### Which biaxial strain in the (001) plane gives LaS (rock salt) the wanted volume per atom

The aim is to find the biaxial strain in the (001) plane at which the volume per atom of LaS (rock salt) comes to 26.251 Å³, within 0.070 Å³, using PET-OMat-S calculations in UPET. The accessible settings are limited to -1, 0, +1 and +2 %, and no intermediate values can be run.

At +1 %, the first run gives 25.830 Å³.

At this stage the value is too low. Given that stretching a crystal usually gives it more volume, +2 % is the setting to try next, and it gives 26.267 Å³. This is within the tolerance of the target, and the search ends.